Picking one of the crystals of space group R3m by its Debye temperature

Question: which of 11 crystals of space group R3m reaches a Debye temperature of 432.5 K, within 10.0 K? Candidates are taken one by one and calculated with SevenNet-l3i5 in SevenNet.

The mean atomic mass of each candidate is already known and is listed below.

```
candidate    mean atomic mass (u)
Zn4CdTe4Se                  96.33
BaTiO3                      46.64
Al2GaIn2P5                  50.82
GaBSbAs                     69.30
TiCrAsC                     46.70
MgScZnAl3O8                 24.54
AlNiAg                      64.52
AlW3MoS8                    71.61
Hf2TaNb2C5                  78.38
Al3InSb3As                  79.50
InAg2AuPd                  126.79
```

The choice is guided by a trend seen earlier for crystals of space group R3m. Those with a higher mean atomic mass mostly show a lower Debye temperature. First calculated: AlW3MoS8, giving 264.7 K. The value falls short, so the next choice is BaTiO3, with a lower mean atomic mass of 46.64 u. It comes out at 355.1 K. From the last two results, a straight line meets the target at a mean atomic mass of roughly 25.26 u. Among those left, MgScZnAl3O8 is nearest with 24.54 u, and its result is 710.5 K. The runs are finished, with no crystal reaching the target. The search rule and the results collected so far suggest a mean atomic mass between 24.54 u and 46.64 u. Among the candidates not yet tried, none falls between these two values. The best result came from BaTiO3, at 355.1 K.